Selecting from films with (11-20) faces a crystal of given surface energy

To identify, among 12 films with (11-20) faces, a crystal with a surface energy of 2.14 J/m² to within 0.08 J/m², PET-OMAD-S calculations in UPET are carried out for one candidate after another.

For each candidate the mean nearest-neighbour distance has been computed before, and the results are set out here.

| candidate | crystal structure | film | mean nearest-neighbour distance (Å) |
|---|---|---|---|
| TlBiS2(11-20) | R-3m | 4.1 Å | 2.66 |
| Hg2SeS(11-20) | P3m1 | 4.2 Å | 2.48 |
| AlGa3SbAs3(11-20) | P3m1 | 8.3 Å | 2.45 |
| GaAl3N4(11-20) | P3m1 | 4.7 Å | 1.84 |
| CdHgTeS(11-20) | R3m | 8.9 Å | 2.55 |
| Al3GaSb2P2(11-20) | R3m | 10.4 Å | 2.46 |
| Ti4HgPbC2(11-20) | P-6m2 | 4.7 Å | 2.25 |
| GeSnPb3C3(11-20) | P3m1 | 9.9 Å | 2.27 |
| YTeF(11-20) | R-3m | 6.1 Å | 2.55 |
| TaN(11-20) | WC type | 8.8 Å | 2.13 |
| HgCdTe2(11-20) | R3m | 7.1 Å | 2.77 |
| YInN2(11-20) | R-3m | 5.2 Å | 2.24 |

In earlier results for films with (11-20) faces, the mean nearest-neighbour distances and surface energies have mostly moved in opposite directions, a larger mean nearest-neighbour distance usually meaning a lower surface energy. The selection follows this pattern. First in line is GeSnPb3C3(11-20), with a calculated surface energy of 0.87 J/m². To raise the result, a candidate with a smaller mean nearest-neighbour distance is needed, and GaAl3N4(11-20) (1.84 Å) is calculated next, giving 2.28 J/m². This is too high, so a crystal with a larger mean nearest-neighbour distance is taken next: TaN(11-20), whose mean nearest-neighbour distance is 2.13 Å. It gives 3.04 J/m². With TaN(11-20), the value has moved in the wrong direction, so factors other than the mean nearest-neighbour distance must play a part. The search goes on. To lower the result, a candidate with a larger mean nearest-neighbour distance is needed, and Ti4HgPbC2(11-20) (2.25 Å) is calculated next, giving 2.09 J/m². This crystal therefore meets the requirement, and the search is complete.